Finding the biaxial strain in the (001) plane that gives Co3SiSn3 (Cm) a target mean nearest-neighbour distance

The search looks for the biaxial strain in the (001) plane that brings the mean nearest-neighbour distance of Co3SiSn3 (Cm) to 2.3959 Å within 0.0020 Å, using r2SCAN calculations in VASP. Only the settings -1, 0, +1 and +2 % are available for runs.

The search starts at +2 % with a result of 2.4182 Å.

The value is too high, and stretching a crystal usually moves its atoms apart. The next setting is therefore 0 %, with a result of 2.3972 Å.

That is close enough to 2.3959 Å, and no further runs are made.